For NiSi (Pmmn), I searched for the thickness of a film with (110) faces that gives a work function of 5.023 eV within 0.009 eV, using PBEsol in VASP. The setting can only take the values 4.4, 6.6, 8.8 and 11 Å.

First run, at 6.6 Å: 4.883 eV. Too low. With a single point the direction is unknown, so a second run at 8.8 Å: 4.859 eV. That step went the wrong way, so next is 4.4 Å, on the other side: 5.028 eV. This meets the target within the tolerance. Total: three runs.